Using the strain along [111] under uniaxial stress to reach a given uniaxial stress for MnGaNi2 (Heusler)

At what strain along [111] under uniaxial stress does the uniaxial stress of MnGaNi2 (Heusler) reach -1.32 GPa, to within 0.30 GPa? We answer this with calculations using SevenNet-0 in SevenNet. The set of available settings is limited to -1.5, -0.75, +0.75 and +1.5 %.

The first calculation is made at +0.75 % and gives 1.23 GPa. Our value is too high. It is known that more stretching needs more tensile stress, so the search continues with -0.75 %. This gives -1.39 GPa.

As this falls within the tolerance, we stop the search, having made two runs in total. By interpolation between the runs, the setting for exactly -1.32 GPa is about -0.710 %.